The share of Li replaced by Na required for a target volume per atom in LiCl (rock salt)

The aim was to find the share of Li replaced by Na for which the volume per atom of LiCl (rock salt) equals 20.8 Å³ within 0.3 Å³. All runs used PBEsol in VASP 6.6.1. Calculations are available only at the following settings: 0, 25, 50, 75 and 100 %.

The search started at 0 % with a result of 16.2 Å³. The first run used the extreme setting and returned a value that was too low. This left settings on a single side of it, of which 25 % was tried next. The result was 17.9 Å³. The straight line through the last two points meets the target at roughly 68 %. We therefore ran 75 %, the nearest available setting, and obtained 20.8 Å³. The tolerance is thus satisfied, and the search terminates after three runs.